The band gap of ZrS2 (CdI2 type) versus the share of S replaced by Se, and where it meets the target

Which share of S replaced by Se brings the band gap of ZrS2 (CdI2 type) to 0.687 eV, give or take 0.020 eV? The calculations below, done with rev-vdW-DF2 in CP2K, settle it. Settings other than 0, 25, 50, 75 and 100 % could not be run, so only those values are covered.

At 50 %, the first calculation comes out at 0.469 eV. The result falls short, but one point can't tell which way to move. At 75 %, the second run gives 0.310 eV. Linearly, the last two runs point to about 16 %. I used 25 %, the nearest setting, and got 0.569 eV. A straight line through the last two runs reaches the target at about 2 %. The nearest available setting is 0 %, which gives 0.684 eV. That matches 0.687 eV within tolerance, so the search is done.